The question is at which thickness of a film with (110) faces the electron affinity of GaP (zinc blende) reaches 4.195 eV, within 0.007 eV. I answered it with r2SCAN calculations in GPAW 26.7.0. The crystal structures were relaxed beforehand with a different method, PBEsol. For reference, the setup only allows runs at 3.8, 7.7, 11.5 and 15.4 Å.

First run: 15.4 Å, giving 4.211 eV.

That first value was too high, and because it came from the setting at the edge of the range, there's just one direction left to try. 7.7 Å came next and gave 4.149 eV.

The results at 7.7 Å and 15.4 Å bracket the target. Running at 11.5 Å, between the two, gives 4.193 eV.

That sits within the tolerance of the target, so no further runs are needed. Total: three runs.